**Finding a target defect formation energy among tin vacancies in crystals that contain tin**

Among 9 tin vacancies in crystals that contain tin, we look for one that reaches a defect formation energy of 2.27 eV, within 0.40 eV, calculating each candidate with PBE in Quantum ESPRESSO 7.5. We know the outward shift of the neighbours of each candidate from earlier calculations, and the table shows these values.

| candidate | crystal structure | defect | mean outward shift of neighbours (Å) |
|---|---|---|---|
| SiSn | R3m | Sn vacancy (next to 1 Si and 3 Sn), cell of 31 atoms | -0.475 |
| SnO2 | P4_2/mnm | Sn vacancy, cell of 23 atoms | 0.096 |
| SiGe4Sn3 | P3m1 | Sn vacancy (site 1 of 3), cell of 31 atoms | -0.552 |
| ZrTiPt2Sn2 | R3m | Sn vacancy (4-fold site), cell of 23 atoms | 0.008 |
| ZnSnAs2 | P3m1 | Sn vacancy, cell of 35 atoms | -0.255 |
| Rb2Sn2O3 | R-3m | Sn vacancy, cell of 27 atoms | 0.311 |
| MnAuSn | half-Heusler | Sn vacancy, cell of 23 atoms | -0.024 |
| LiScSn | half-Heusler | Sn vacancy, cell of 23 atoms | -0.254 |
| GeSn3O8 | Cmmm | Sn vacancy (site 2 of 2), cell of 23 atoms | 0.110 |

The choice follows a trend from earlier results for tin vacancies in crystals that contain tin: those with a larger outward shift of the neighbours mostly have a higher defect formation energy.

1. Starting with the Sn vacancy in LiScSn, we find a defect formation energy of 3.37 eV.
2. Since the value is too high, we choose the Sn vacancy in ZnSnAs2, with a smaller outward shift of the neighbours of -0.255 Å. The calculation gives 2.62 eV.

So the search ends here, with the crystal it looks for.